This part concerns TiNbN2 (P4/mmm). Using PBEsol calculations in VASP, I search for the biaxial strain in the (001) plane at which its density is 6.849 g/cm³, give or take 0.020 g/cm³. For this question I am limited to the settings -1.5, -0.75, 0, +0.75 and +1.5 %, and I cannot place runs between them.

I started at 0 %, which gives 6.935 g/cm³. The value so far was too high. Since stretching a crystal usually lowers its density, I moved to +0.75 %, on the side this points to, and obtained 6.852 g/cm³. This is within the tolerance, so I stopped the search after two runs.